### Selecting from crystals that contain titanium by density of states near the Fermi level

This brief records a search among 10 crystals that contain titanium for a density of states near the Fermi level of 0.297 states/eV per atom (tolerance 0.030 states/eV per atom). Each candidate is calculated in turn with the unnamed code at the r2SCAN level. Known values of mean atomic mass for the candidates are listed in the following table.

| candidate | mean atomic mass (u) |
|---|---|
| Ti2In (I4/mmm) | 70.18 |
| Hf2TiC2N (P-3m1) | 73.81 |
| Ti2TaW (F-43m) | 115.13 |
| TiWC2 (Pmm2) | 63.93 |
| TiTaN2 (Cm) | 64.21 |
| TiMoC2 (P4/mmm) | 41.96 |
| ZrTiGe (R3m) | 70.57 |
| Ti3VC4 (I4/mmm) | 30.32 |
| TiAlCN (R3m) | 25.22 |
| ZrTi4N5 (I4/m) | 35.27 |

In earlier results for crystals that contain titanium, the mean atomic mass and the density of states near the Fermi level mostly rise together, so that a higher mean atomic mass tends to accompany a higher density of states near the Fermi level. This informs the choice of candidate.

The first result, for Ti2TaW, is 1.030 states/eV per atom.

Since the value exceeds the target, the next candidate has a lower mean atomic mass. This is TiWC2 (63.93 u), which yields 0.697 states/eV per atom.

The last value being too high, ZrTi4N5 follows, with a lower mean atomic mass of 35.27 u. It returns 0.440 states/eV per atom.

The result is too high, so a crystal with a lower mean atomic mass is taken next: TiAlCN, with a mean atomic mass of 25.22 u. It gives 0.031 states/eV per atom.

On a linear estimate from the last two results, a mean atomic mass of roughly 31.76 u is required. The nearest remaining candidate is Ti3VC4, at 30.32 u, which yields 0.300 states/eV per atom.

This crystal therefore meets the requirement, and the search concludes after five runs.